### Search over biaxial strain in the (0001) plane for a target mean nearest-neighbour distance of FePtAs (P-62m)

This search looked for the biaxial strain in the (0001) plane that brought the mean nearest-neighbour distance of FePtAs (P-62m) to 2.4619 Å, within 0.0020 Å, using PET-OMat-S calculations in UPET. No runs were possible at settings other than -3.6, -2.4, -1.2 and 0 %.

A first run was made at 0 %, giving 2.4991 Å. At this point the result was too high. It is known that stretching a crystal usually moves its atoms apart, so the search moved to -2.4 %. This gave 2.4628 Å. Since this lay within the tolerance, the search was complete.